Which crystal to pick among crystals of space group F-43m for a target formation energy

The goal here is to find, among 14 crystals of space group F-43m, one with a formation energy of -2.0027 eV/atom, within 0.1000 eV/atom. Candidates were calculated one after another with SevenNet-0 in SevenNet.

We already know the mean atomic mass for all candidates, as shown below.

\begin{tabular}{lr}
\hline
candidate & mean atomic mass (u) \\
\hline
NbMnAlCo & 58 \\
CaLaTiAlO6 & 35 \\
AlCoAgRu & 74 \\
SrLaCuTeO6 & 51 \\
K2ZrZnS4 & 45 \\
SrZrSnPbO6 & 60 \\
AlCu2Ag & 65 \\
TaMnAlRu & 91 \\
BaSrDyNbO6 & 58 \\
TaMnAlCo & 80 \\
TiCu2Ir & 92 \\
VMnAlCo & 48 \\
HfRu5 & 114 \\
AlCu2Mo & 63 \\
\hline
\end{tabular}

Earlier results for crystals of space group F-43m show that those with a higher mean atomic mass mostly have a higher formation energy. This guides the choice of the next candidate.

1. A first calculation for TaMnAlCo yields a formation energy of -0.4323 eV/atom.
2. Too high, so we looked for a lower mean atomic mass. The choice is SrLaCuTeO6, whose mean atomic mass is 51 u, and the result is -1.9369 eV/atom.

So this is the crystal we were after, and no further candidates need checking.